The minimum direct gap of crystals that contain indium compared with a target value

We look for a crystal with a minimum direct gap of 0.188 eV, allowing 0.040 eV, among 13 crystals that contain indium. One candidate at a time is calculated with optB88-vdW in VASP. All structures were first relaxed with PBE+D3(BJ). Only then were the listed properties calculated, with a different method. Each candidate's mean atomic mass is known from the start and appears in the following table.

```
candidate,structure,mean atomic mass (u)
GaInS2,R3m,62.2
AlInSe3,Cm,75.7
GaInSeS,P3m1,73.9
InBiSe3,C2/m,112.1
In2SeS,P6_3mc,85.2
InSe,P-6m2,96.9
InSe,R3m,96.9
GaInS2,P6_3mc,62.2
InCuCl4,P2/m,53.4
Ga7InSe8,P3m1,77.2
In2SeS,P-6m2,85.2
AlInS3,Cm,47.6
In4Se3S,P3m1,91.0
```

Within crystals that contain indium, the minimum direct gap has mostly been smaller where the mean atomic mass is higher, according to earlier results. This rule, limited to crystals that contain indium, steers the choice of candidates.

1. The search starts with GaInS2 (P6_3mc), which gives 0.898 eV.
2. Since the result lies above the target, we turn to a crystal with a higher mean atomic mass. This is InSe (P-6m2), at 96.9 u, and it gives 0.206 eV.

This crystal is the one that was looked for, so the search ends here.